Calculations with PBE in the unnamed code are used to find the thickness of a hydrogen-capped film with (111) faces at which Ge (diamond) has an ionisation energy of 4.644 eV, within 0.010 eV. The available settings are limited to 6.7, 10, 13.3 and 16.6 Å.

The initial calculation is performed at 10 Å and yields 4.508 eV. A second run at 13.3 Å is needed, because the first value is too low and one run gives no direction. It yields 4.436 eV. The direction of the last step was incorrect. A run on the opposite side, at 6.7 Å, gives 4.649 eV. The target of 4.644 eV is thereby met within the tolerance. No further runs are needed.

The runs described above are collected in the following table in chronological order.

```
thickness (Å),ionisation energy (eV)
10,4.508
13.3,4.436
6.7,4.649
```